## Finding the biaxial strain in the (110) plane that gives GaAs (zinc blende) a chosen strain normal to the plane

Let's find the biaxial strain in the (110) plane at which the strain normal to the plane of GaAs (zinc blende) hits -0.850 %, within 0.100 %. We use MACE with MACE-MPA-0 for each run. The list of possible settings is short: -1.5, -0.75, +0.75 and +1.5 %. Nothing outside that list can be run.

At +0.75 %, our first calculation comes out at -0.472 %.

The result is too high. It helps to recall that a crystal that is stretched in a plane usually gets thinner across it. Following that, we try +1.5 %, which gives -0.910 %. That is within the tolerance, and the search stops after two runs.